Which of these 11 crystals that contain zinc has a band gap of 2.261 eV, within 0.090 eV? I calculated the band gap with LDA (VWN) in FLEUR, one candidate at a time. Structure relaxation was done earlier with PBEsol, and I kept those structures here. For each candidate the mean atomic mass is already known and given here.

```
candidate         mean atomic mass (u)
GdZn (CsCl type)                 111.3
MgZnSe2 (R-3m)                    61.9
Mg3ZnS4 (Cmmm)                    33.3
MgZnTe2 (P3m1)                    86.2
MgZn3O4 (Pm-3m)                   35.6
ZnCdGe2As4 (I-4)                  77.8
Zn2NiCu (Pmmm)                    63.2
MgZnO2 (C2/m)                     30.4
Zn3Bi2 (Pn-3m)                   122.8
Mg3ZnF8 (Cmmm)                    24.2
MnZn2Au (P4/mmm)                  95.7
```

The choice follows a trend seen earlier among crystals that contain zinc, where a higher mean atomic mass mostly goes with a smaller band gap. For Zn2NiCu, the first one I calculated, the band gap is 0.000 eV. Since the result is below the target, I picked Mg3ZnF8, with a lower mean atomic mass of 24.2 u. Its result is 5.399 eV. Drawing a straight line through the last two results points to a mean atomic mass near 46.9 u. I ran MgZn3O4, with 35.6 u, and got 1.207 eV. Linear estimate: mean atomic mass of about 32.7 u. Nearest candidate left: Mg3ZnS4 (33.3 u), result 1.065 eV. For Mg3ZnS4 the value went the wrong way despite its mean atomic mass. The rule of thumb does not hold every time, and I carried on. Since the result is below the target, I picked MgZnO2, with a lower mean atomic mass of 30.4 u. Its result is 2.212 eV. That is close enough to 2.261 eV, so the search ends with this crystal.